**Finding the share of Se replaced by S that gives WMoSe4 (P-6m2) the wanted bulk modulus**

Using tblite with GFN1-xTB, I looked for the share of Se replaced by S at which the bulk modulus of WMoSe4 (P-6m2) came to 55.8 GPa, allowing a deviation of 0.4 GPa. I was limited to runs at 0, 25, 50 and 75 %, so no intermediate settings were tried.

At 25 %, the first result was 52.6 GPa.

Too low, and one point was not enough to know the direction. A second run at 75 % gave 57.2 GPa.

The last two runs, joined by a straight line, pointed to about 60 %. The closest setting I could use was 50 %, and it gave 55.6 GPa.

With that run inside the tolerance, the search was complete after three runs.